This workflow looks for the biaxial strain in the (001) plane that brings the density of WMo (P2/m) to 14.66 g/cm³, with a tolerance of 0.02 g/cm³. The calculations use PET-OMAD-S in UPET. Runs are available only at the following settings: 0, +1, +2 and +3 %.

The first run, at +1 %, gives 14.81 g/cm³.

The next setting follows from the fact that stretching a crystal usually lowers its density. Since the value so far is too high, the run is made at +2 %, and the result is 14.65 g/cm³.

This result is within the tolerance, so the search ends here.